# Matching a desired density of states near the Fermi level within a set of crystals of space group P-6m2 that contain cobalt

In this example we ask which of 13 crystals of space group P-6m2 that contain cobalt has a density of states near the Fermi level of 0.42 states/eV per atom, within 0.02 states/eV per atom. The density of states near the Fermi level is calculated for one candidate at a time, using PBE in GPAW. The crystal structures used here had previously been relaxed with PBEsol. To guide the search we use the mean atomic mass, which is known for each candidate and shown in the following table.

```
candidate   mean atomic mass (u)
TaCo6W                     89.80
Al7Co                      30.98
FeCo2Pd                    70.03
AlCo3                      50.95
Co2GeP                     55.37
Co2BiP                     89.45
Co4SiGe                    56.07
Co3Au3Sn2                 125.64
NbCo6W                     78.79
Mn2CoIrGe2                 84.38
Co2AsP                     55.94
Co2SbP                     67.65
TaNbCo6                    78.43
```

It helps to know a trend seen in earlier results for crystals of space group P-6m2 that contain cobalt: a higher mean atomic mass usually comes with a higher density of states near the Fermi level. We rely on this trend when picking candidates.

A first calculation is made for Co2BiP. The result is 0.46 states/eV per atom. Because this is too high, the next run is for Mn2CoIrGe2, a crystal with a lower mean atomic mass (84.38 u). It yields 0.70 states/eV per atom. Here the rule of thumb fails: the result for Mn2CoIrGe2 is further from the target. The mean atomic mass is a useful guide, but not a complete one. Since the value is too high, the next candidate should have a lower mean atomic mass. We take Co2GeP (55.37 u) and find 0.57 states/eV per atom. This is too high, so we next choose a crystal with a lower mean atomic mass: Al7Co, whose mean atomic mass is 30.98 u. It gives 0.43 states/eV per atom. This crystal meets the target within the tolerance, which concludes the search.